**Finding the strain along [0001] under uniaxial stress that gives Zn3CdTe4 (P3m1) a chosen mean nearest-neighbour distance**

The mean nearest-neighbour distance of Zn3CdTe4 (P3m1) is to be brought to 2.7101 Å, within 0.0008 Å, by choosing the strain along [0001] under uniaxial stress. PBE calculations in VASP are used. The possible settings are 0, +0.5, +1 and +1.5 %. Values between them were not calculated.

The search starts at 0 %. This gives 2.6992 Å.

The result so far was too low. Since stretching a crystal usually moves its atoms apart, the next run used +0.5 %. It gave 2.7046 Å.

A linear estimate from the last two runs puts the target near +1.01 %. The closest setting is +1 %, which gives 2.7102 Å.

The value is within the tolerance of the target, so the search stopped.